We look for a crystal among 12 crystals with the rock-salt structure whose melting point is 2710 K, to within 70 K. Each candidate is calculated separately with r2SCAN, using VASP. Melting points come from a machine-learned potential, with a correction to r2SCAN. Earlier calculations already give the Debye temperature for every candidate. These values are collected in the following table.

| candidate | elastic Debye temperature (K) |
|---|---|
| YSe | 284.9 |
| CaO | 678.0 |
| PbS | 234.8 |
| BaTe | 178.3 |
| CaS | 475.8 |
| PbSe | 205.2 |
| CaSe | 346.3 |
| KF | 334.2 |
| AgBr | 145.2 |
| KBr | 178.9 |
| SrS | 340.9 |
| MgS | 592.0 |

For crystals with the rock-salt structure, earlier results indicate that the melting point is mostly higher when the Debye temperature is higher. The next candidate is chosen with this in mind. The first candidate is YSe. Its melting point comes out as 2161 K. Too low. The next candidate should have a higher Debye temperature, so we take CaSe, whose Debye temperature is 346.3 K. Result: 2503 K. The result is below the target. We therefore choose a candidate with a higher Debye temperature, namely CaS (475.8 K), and obtain 2679 K. Hence this crystal is the one we set out to find, and the search ends.